We ask which of 9 crystals that contain tantalum has an elastic constant C33 of 423 GPa, within 10 GPa. The elastic constant C33 is calculated with PET-OMAD-S in UPET 0.3.1, one candidate at a time.

For each candidate, the table below lists the volume per atom obtained in earlier calculations.

| candidate | structure | volume per atom (Å³) |
|---|---|---|
| Ta3Nb2VN6 | P321 | 10.99 |
| HfTaCN | P4/mmm | 11.18 |
| TaRuN | P4/nmm | 11.76 |
| ZrTa3Nb4N8 | P3m1 | 10.59 |
| Hf4TaC5 | R-3m | 11.94 |
| TaTe4 | P4/mcc | 28.84 |
| Ta2CuRu | I4/mmm | 15.00 |
| TaSiGeC | R3m | 16.55 |
| Ta2Nb4C3 | P-3m1 | 13.75 |

Earlier results give a useful pointer here: among crystals that contain tantalum, those with a larger volume per atom tend, in most cases, to have a lower elastic constant C33. A first calculation on HfTaCN yields 577 GPa. Since the value is too high, we move to a crystal with a larger volume per atom, namely TaSiGeC at 16.55 Å³. Its result is 212 GPa. A linear estimate from the last two results suggests a volume per atom near 13.45 Å³. The closest remaining candidate is Ta2Nb4C3, with 13.75 Å³, which yields 354 GPa. Drawing a straight line through the two most recent results, the target corresponds to a volume per atom of roughly 12.39 Å³. Of the candidates left, Hf4TaC5 (11.94 Å³) is nearest, and its result is 428 GPa. Since this result falls within the tolerance, this is the crystal that was sought, found after four runs.